### Which of the crystals of space group P-43m meets the longitudinal speed of sound target

Goal: find which of 9 crystals of space group P-43m has a longitudinal speed of sound of 5.24 km/s, within 0.20 km/s. The longitudinal speed of sound is calculated for one candidate at a time with PBE in CP2K. For guidance, the known mean atomic mass of all candidates:

```
candidate	mean atomic mass (u)
TiSi3Ge4	52.8
Al3InP4	40.0
Al4P3N	26.9
Si3Sn5	84.7
Al4PN3	22.6
SiGe7	67.1
SrLi3InTe4	81.5
SrLi3GaTe4	76.5
SrLi3AlTe4	71.8
```

In crystals of space group P-43m, mean atomic mass is a useful guide, since earlier results mostly pair a higher mean atomic mass with a lower longitudinal speed of sound.

The search begins with Al4PN3, whose longitudinal speed of sound is 9.43 km/s.

The value lies above the target. A higher mean atomic mass is called for, and SiGe7, at 67.1 u, gives 5.14 km/s.

This is the crystal sought, and the search ends.